The share of Zr replaced by Sn at which the formation energy of Zr3GeO8 (I-42m) reaches -2.10 eV/atom, within 0.07 eV/atom, is sought by calculations with PBEsol in VASP 6.6.1. The available settings are limited to 0, 33.3, 66.7 and 100 %.

A first run is made at 0 % and gives -3.13 eV/atom.

The first run was made at one end of the available settings, and its value was too low. Only settings on one side remain, so 66.7 % was run next. It gave -2.14 eV/atom.

This is within the tolerance, and the search ends after two runs.